The objective was a mean nearest-neighbour distance of 2.4509 Å (tolerance 0.0004 Å) for Be4CdTe5 (I-4m2), adjusted through the strain along [001] under uniaxial stress. Runs were done in tblite 0.8.0 with GFN1-xTB. Runs were possible only at -1.6, -0.8, 0, +0.8 and +1.6 %.

A first calculation at 0 % returned 2.4489 Å. The last result was too low. The next setting, +1.6 %, was chosen on the side indicated by the fact that stretching a crystal usually moves its atoms apart. It gave 2.4537 Å. A straight-line estimate through the last two results gave roughly +0.67 %. Rounded to the nearest available setting, +0.8 %, this yielded 2.4512 Å. This satisfied the target value, 2.4509 Å, within the tolerance. The search was stopped after three runs.